A target effective electron mass among crystals of space group Imm2

Which of the 10 crystals of space group Imm2 has an effective electron mass of 0.36 mₑ, within 0.01 mₑ? We calculate the effective electron mass of one candidate after another with r2SCAN in VASP. All structures had been relaxed with PBEsol before the properties were calculated with a different method.

The following table gives the minimum direct gap of every candidate, as found in earlier calculations.

| candidate | minimum direct gap (eV) |
|---|---|
| Cd2HgSe2S | 0.6 |
| Al6InSb5As2 | 1.1 |
| AlGaInAs3 | 1.0 |
| Zn3SnO4 | 2.2 |
| Ga3SbAsP | 0.7 |
| Ge3Pb5O8 | 1.3 |
| YScInN3 | 2.0 |
| Ga3In2As3P2 | 0.8 |
| In3AsP2 | 0.7 |
| YScGaN3 | 2.1 |

Within crystals of space group Imm2, those with a larger minimum direct gap have in earlier results mostly shown a larger effective electron mass, so the minimum direct gap serves as a guide when choosing among the candidates.

Beginning with YScGaN3, we find an effective electron mass of 0.38 mₑ.

The result is too high, so we pick Ge3Pb5O8, which has a smaller minimum direct gap of 1.3 eV. Its calculation gives 0.36 mₑ.

The search is thus finished after two runs, since this crystal is the one we set out to find.